# Screening crystals of four elements for a wanted value of band gap

Question: which of these 14 crystals of four elements reaches a band gap of 4.70 eV, within 0.20 eV? I answer it by calculating candidates one by one with HISS+SOC in the unnamed plane-wave code. I took the crystal structures from earlier relaxations with HSE06. For every candidate the mean atomic mass is known beforehand:

| candidate | structure | mean atomic mass (u) |
|---|---|---|
| Sc3Ga4InO12 | C2/m | 36 |
| Ag2SnTe2Se | Cmc2_1 | 111 |
| GaCdSbSe | R3m | 96 |
| Ag2SnSeS2 | Cmc2_1 | 80 |
| Sr2ZnBiP | P2_1/m | 96 |
| ScZrTaO6 | P4_2nm | 46 |
| ScGa2InO6 | Imm2 | 40 |
| ScGa4In3O12 | C2/m | 43 |
| CuSeCN | R3m | 42 |
| SrAgBiSe3 | P2_1/m | 107 |
| Zn4CdTeSe4 | R3m | 82 |
| Mg2ZnSe2S | Cmc2_1 | 51 |
| Lu4GeSnTe2 | I-4 | 143 |
| CuCSN | R3m | 30 |

I choose using a trend from earlier results for crystals of four elements: where the mean atomic mass is higher, the band gap is mostly smaller.

1. The first candidate is Sc3Ga4InO12. Its band gap is 5.42 eV.
2. The result is above the target. Next I try Mg2ZnSe2S, whose mean atomic mass is higher (51 u), and obtain 3.89 eV.
3. A linear estimate from the last two results gives a mean atomic mass of about 43 u. The closest remaining candidate is ScGa4In3O12 (43 u), which yields 4.69 eV.

This crystal meets the requirement, and the search ends.